# A search over biaxial strain in its plane for a chosen ionisation energy of V2O5 (single layer)

For V2O5 (single layer), the question was at which biaxial strain in its plane its ionisation energy would equal 8.53 eV, to within 0.01 eV. Runs with revPBE in SIESTA were made to answer it. Only the settings -0.75, 0, +0.75 and +1.5 % were available for the runs.

The search began at 0 %, which gave 8.50 eV. The value was too low. Since one run alone did not show which way to go, a second run followed at −0.75 %, giving 8.53 eV. The search was therefore finished, having reached 8.53 eV within the tolerance.